Aim: find the share of Ge replaced by Si at which LiAlGe (half-Heusler) has a longitudinal speed of sound of 7.0 km/s (tolerance 0.1 km/s). Method: PBEsol, run in VASP. Calculations are limited to the settings 0, 25, 50, 75 and 100 %.

First run at 75 %: 7.6 km/s.

Result above target, direction not yet known. A further run at 100 % gives 8.3 km/s.

Drawing a straight line through the last two points puts the target near 54 %. The closest setting on offer is 50 %. Result: 7.0 km/s.

That meets the target of 7.0 km/s within tolerance. No further runs needed.